**Looking through films that contain niobium for a given work function**

The task here is to find, among 11 films that contain niobium, a crystal whose work function is 3.82 eV within 0.05 eV. Each candidate is calculated in turn with PBE in VASP.

For each candidate, the mean nearest-neighbour distance is already known from earlier calculations, and we list it below.

```
candidate         crystal structure                    film  mean nearest-neighbour distance (Å)
HfNbC2(001)                       –  9 Å, Nb at the surface                               2.1863
Nb2C(11-20)               CdI2 type                   7.8 Å                               2.1217
NbAu(110)                         –  9 Å, Au at the surface                               2.7929
TiNbO4(010)                    Cmmm                  10.2 Å                               1.9489
Sc2TaNbN4(11-20)              P-6m2                   6.2 Å                               2.0762
TaNbTeC(100)                   Imm2                   6.4 Å                               2.1884
Nb2WCN2(010)                   Amm2                  17.7 Å                               2.1859
Nb3W(110)                     Fm-3m                   4.6 Å                               2.6627
NbAlRu2(110)                 P4/mmm                   6.6 Å                               2.6109
NbIr3(111)                        –  9 Å, Ir at the surface                               2.6667
NbMo(100)                         –  8 Å, Mo at the surface                               2.6852
```

Among films that contain niobium, a larger mean nearest-neighbour distance mostly goes with a larger work function, as earlier results show. This tells us which candidates to try first. For Nb3W(110), the first candidate, the calculation yields 4.42 eV. Since the value is too high, we choose TaNbTeC(100), which has a smaller mean nearest-neighbour distance of 2.1884 Å. The calculation yields 3.84 eV. This value lies within the tolerance of the target, so this crystal is the one we were looking for.